## Finding a target work function among films with (101) faces

The task: find, among 10 films with (101) faces, a crystal whose work function is 4.00 eV, within 0.06 eV. Each candidate gets its own PBE calculation in the unnamed code. Earlier calculations give the mean nearest-neighbour distance of each candidate:

| candidate | crystal structure | film | mean nearest-neighbour distance (Å) |
|---|---|---|---|
| Pt2Si(101) | I4/mmm | 9.9 Å | 2.419 |
| CoIrSi4(101) | P4/mmm | 6.4 Å | 2.310 |
| ZnAuPd2(101) | – | 9 Å, Au at the surface | 2.611 |
| Zr2Al(101) | I4/mcm | 12.7 Å | 2.824 |
| Fe3Ni5Ru2(101) | – | 10 Å, Ru at the surface | 2.509 |
| MgZnPd2(101) | – | 9 Å, Mg at the surface | 2.629 |
| LaMn2Si2(101) | I4/mmm | 7.5 Å | 2.471 |
| TiCu(101) | P4/nmm | 16.6 Å | 2.589 |
| In2Ag(101) | I4/mcm | 6.7 Å | 2.891 |
| NaBi(101) | P4/mmm | 14.1 Å | 3.306 |

The choice follows a trend seen in earlier results for films with (101) faces. Those with a larger mean nearest-neighbour distance mostly have a smaller work function. The first candidate is ZnAuPd2(101). It gives 5.24 eV. We need a lower value, so we choose NaBi(101), with a larger mean nearest-neighbour distance of 3.306 Å. Its result is 3.38 eV. That is too low, so we turn to a crystal with a smaller mean nearest-neighbour distance: In2Ag(101), with 2.891 Å. It gives 3.97 eV. This is the crystal we are looking for, so the search stops here.